# Crystal selection by minimum optical phonon frequency among crystals of space group Imm2

Objective: identify which of 8 crystals of space group Imm2 has a minimum optical phonon frequency of 250.8 cm⁻¹, within 6.0 cm⁻¹. The minimum optical phonon frequency is calculated for one candidate at a time with PBE in VASP. The following table gives the mean atomic mass of every candidate, which is available in advance.

```
candidate  mean atomic mass (u)
NbVP2                     51.45
B5P3N2                    17.50
MgZn2TeS2                 57.80
VNiPt                    101.57
Hg5Te3Se2                154.37
Al3Sb2As                  66.56
Si2SnC3                   35.15
Zn5TeSeS3                 62.97
```

Earlier results for crystals of space group Imm2 show that those with a higher mean atomic mass mostly have a lower minimum optical phonon frequency. This guides the choice of candidates. Candidate 1: NbVP2. Calculated minimum optical phonon frequency: 192.0 cm⁻¹. Below target. Selecting a lower mean atomic mass: B5P3N2, mean atomic mass 17.50 u, result 247.3 cm⁻¹. This crystal meets the criterion, which concludes the search.